The question considered here is which pressure brings the mean nearest-neighbour distance of Hf3C2 (P6_3/mmc) to 2.238 Å, to within 0.001 Å. It is answered by calculations in GPAW with r2SCAN. Runs were possible at 0, 1.5, 3 and 6 GPa only, and the discussion below is confined to these settings.

A first run is made at 0 GPa, yielding 2.242 Å. At 1.5 GPa, the calculation gives 2.238 Å. This setting was selected because the preceding value was too high and because pressure usually brings the atoms closer together. This lies within the tolerance, and the search therefore ends after two runs.